## Share of Cs replaced by Rb required for a target mean nearest-neighbour distance in CsPbBr3 (cubic perovskite)

At which share of Cs replaced by Rb does the mean nearest-neighbour distance of CsPbBr3 (cubic perovskite) come to 3.2057 Å, within 0.0003 Å? Calculations with r2SCAN in VASP 6.6.1 answer this. Only the settings 0, 25, 50, 75 and 100 % can be used for the calculations.

Starting at 50 %, the calculation gives 3.2079 Å.

The result is too high. To see which way to move, a second run is made at 0 %, giving 3.2142 Å.

Drawing a straight line through the last two results gives about 67 % for the target. The closest setting that can be run is 75 %. It gives 3.2057 Å.

This is within the tolerance, so the search ends here after three runs.